Matching a chosen elastic constant C12 within crystals of two elements

Which of these 12 crystals of two elements comes to an elastic constant C12 of 42.42 GPa within 8.00 GPa? Candidates are taken one at a time, with vdW-DF-cx calculations in SIESTA. Earlier calculations give the following values of mean nearest-neighbour distance for the candidates.

| candidate | structure | mean nearest-neighbour distance (Å) |
|---|---|---|
| Mg2Si | antifluorite | 2.7674 |
| ZnO | zinc blende | 1.9864 |
| MgTe | rock salt | 2.9856 |
| ZrSe2 | CdI2 type | 2.6883 |
| ScAl3 | Cu3Au type | 2.8990 |
| NbIr3 | Cu3Au type | 2.7515 |
| VFe | CsCl type | 2.4658 |
| PbS | rock salt | 2.9813 |
| HfTe2 | CdI2 type | 2.8828 |
| YAl3 | Cu3Au type | 3.0011 |
| GePb | zinc blende | 2.7714 |
| TiO2 | fluorite | 2.0785 |

Previous results suggest that, for crystals of two elements, the elastic constant C12 is mostly lower where the mean nearest-neighbour distance is larger. Candidates are picked with this in mind.

Starting with TiO2: 84.65 GPa. That is too high, so a crystal with a larger mean nearest-neighbour distance is next: VFe, whose mean nearest-neighbour distance is 2.4658 Å. It gives 217.32 GPa. VFe went the wrong way, contrary to the rule of thumb. Clearly mean nearest-neighbour distance does not settle the matter on its own, and we carry on. Since that is too high, YAl3 is run next for its larger mean nearest-neighbour distance (3.0011 Å). It gives 38.49 GPa. This crystal is the one sought, and the search ends.